For Al2CoNi (P2/m), the biaxial strain in the (010) plane was sought at which the strain normal to the plane equalled 1.3 % to within 0.1 %. All runs used MACE-MPA-0 in MACE 0.3.16. Runs were possible only at -1.5, -0.75, +0.75 and +1.5 %.

A first calculation at +0.75 % returned −0.6 %.

Because a crystal that is stretched in a plane usually gets thinner across it, and because the value so far was too low, the search continued with −1.5 %. This run gave 1.3 %. The search ended at −1.5 %, where 1.3 % met the target. It required two runs in all.